The question is which biaxial strain in its plane gives TaSe2 (single layer) a work function of 5.378 eV, to within 0.008 eV. I answered it with PBEsol calculations in VASP. Runs are only available at -2, -1, 0, +1 and +2 %.

Starting at 0 %: 5.437 eV. Too high, but one run can't show which way to move. A second run at -2 %: 5.357 eV. The target is bracketed by -2 % and 0 %. At -1 %, between them, the result is 5.398 eV. So the search ends without a match. Between neighbouring settings -2 % and -1 % the result passes 5.378 eV, but neither is close enough. Best is -1 %, giving 5.398 eV. Interpolating linearly, 5.378 eV would be reached at about -1.5 %.